### Tuning the density of Na3Cr3GeO8 (P2/m) by strain along [010] under uniaxial stress

The target is a density of 4.367 g/cm³ for Na3Cr3GeO8 (P2/m), with a tolerance of 0.005 g/cm³. We vary the strain along [010] under uniaxial stress and compute each setting with PBEsol in VASP 6.6.1. Runs are possible only at -2, -1, 0, +1 and +2 %, and the search therefore stays within this set.

We start at +1 % and obtain 4.389 g/cm³.

The current value is too high. Since stretching a crystal usually lowers its density, the search moves to +2 %, which gives 4.364 g/cm³.

The value falls within the tolerance. We stop the search.

Exactly 4.367 g/cm³ would follow at about +1.88 %, by interpolation between the runs.